**Search over share of In replaced by Ga for the target lattice parameter c of ScIn3O6 (R3)**

Runs with PBEsol in Quantum ESPRESSO determine at which share of In replaced by Ga the lattice parameter c of ScIn3O6 (R3) equals 14.1186 Å, within 0.0400 Å. The search is limited to the settings 0, 33.3, 66.7 and 100 %.

At 0 %, the first calculation yields 14.4571 Å. An extreme setting gives the first value, and that value is too high. The search therefore continues on the one remaining side with 33.3 %, which returns 14.1375 Å. The target of 14.1186 Å is met within the tolerance, so no further run is needed.